Search over strain along [001] under uniaxial stress for the volume per atom of Cr5B3 (I4/mcm)

For Cr5B3 (I4/mcm), the strain along [001] under uniaxial stress giving a volume per atom of 9.116 Å³, within 0.008 Å³, was sought. The runs used PBE in VASP. Runs were available for -3.6, -2.4, -1.2 and 0 %, and only for these.

At 0 %, the starting point, the result was 9.171 Å³. The value so far was too high. Because stretching a crystal usually gives it more volume, the next run used -2.4 %, which gave 9.059 Å³. From the last two runs, a linear estimate placed the target near -1.2 %. Since -1.2 % was the closest available setting, it was used, giving 9.116 Å³. With this the target of 9.116 Å³ was met within the tolerance, and the search stopped.